At what strain along [0001] under uniaxial stress does the volume per atom of NbWSe2S2 (P-6m2) reach 19.451 Å³ within 0.040 Å³? Runs with PBE+D3(BJ) in VASP 6.6.1 settle this. Calculations are available only at -1.5, 0, +1.5 and +3 %, so the answer must be chosen from these settings.

At +3 %, the starting point, the result is 19.722 Å³.

It is known that stretching a crystal usually gives it more volume. The present value is too high, so the search moves to 0 % and obtains 19.195 Å³.

A straight line through the last two runs reaches the target near +1.5 %. The nearest available setting, +1.5 %, gives 19.458 Å³.

This agrees with the target of 19.451 Å³ within the tolerance, so the search ends after three runs.